# Setting the density of YCo5 (P6/mmm) through adjustment of the biaxial strain in the (0001) plane

Using SevenNet 0.13.0 with SevenNet-l3i5, a series of runs is made to locate the biaxial strain in the (0001) plane at which the density of YCo5 (P6/mmm) matches 7.76 g/cm³ to within 0.01 g/cm³. Runs may be carried out at -1.5, -1, -0.5 and 0 %, and at no other settings.

At 0 %, the starting point, the result is 7.66 g/cm³. The value so far is too low. Since stretching a crystal usually lowers its density, the next setting lies on the side this indicates, and -0.5 % gives 7.71 g/cm³.

Fitting a straight line to the last two results puts the target at roughly -1.00 %. The closest setting that can be used is -1 %, and it gives 7.76 g/cm³. That lies within tolerance of the target of 7.76 g/cm³, and the search stops after three runs.